At which share of Pb replaced by Cd does the film height of PbBr2 (single layer) reach 3.231 Å, within 0.010 Å? I answer this with PET-OMAD-S calculations in UPET 0.3.1. I can give results for 0, 33.3, 66.7 and 100 % only, since these are the settings at which runs are possible.

The run at 0 % comes first and gives 3.323 Å.

At the extreme setting used first, the computed value is too high. The remaining settings lie on a single side, and 66.7 % is taken next. It gives 3.182 Å.

The last two runs, joined by a straight line, point to about 44 %. I take 33.3 % as the nearest setting and obtain 3.228 Å.

This result is within the tolerance, which ends the search after three runs.

All runs mentioned so far are summarized below, in the order they were done.

| share replaced (%) | height (Å) |
|---|---|
| 0 | 3.323 |
| 66.7 | 3.182 |
| 33.3 | 3.228 |